A search among crystals that contain yttrium for a given effective hole mass: progress report

This search covers 14 crystals that contain yttrium. The aim is an effective hole mass of 0.48 mₑ, with a tolerance of 0.06 mₑ, and the effective hole mass is computed with r2SCAN in VASP for one candidate at a time. The table below lists the minimum direct gap of each candidate, taken from earlier calculations.

```
candidate,minimum direct gap (eV)
YNiSb (half-Heusler),1.308
YNbO4 (C2/c),4.297
Y3GeN3O2 (Fmm2),2.911
Y2Te2Se (P-6m2),1.729
NaLiY2Se4 (Cm),1.930
NaLiY2Te4 (Cm),1.399
KYHf2O6 (P4/mmm),3.993
Y2Sc2InN5 (R3m),1.688
YSc2AlN4 (I4/mmm),0.769
LaYAl2O6 (R3),4.775
YSc2AlO6 (R32),4.143
Y2AlBN4 (Cm),2.556
YSc2N3 (C2/c),1.093
YAgTeS (Pmm2),0.893
```

Among crystals that contain yttrium, a larger minimum direct gap has mostly gone together with a larger effective hole mass in earlier results. That trend helps decide which candidate to try next. We started with NaLiY2Te4, which gives 0.33 mₑ. This falls short of the target. A candidate with a larger minimum direct gap is needed, and Y2Te2Se, with a minimum direct gap of 1.729 eV, gives 0.25 mₑ. Here the rule of thumb fails. Y2Te2Se moves away from the target, so more than the minimum direct gap matters. Since the value is too low, we picked NaLiY2Se4, which has a larger minimum direct gap of 1.930 eV. The result is 0.47 mₑ. This crystal meets the target within the tolerance, so no further candidates were needed after three runs.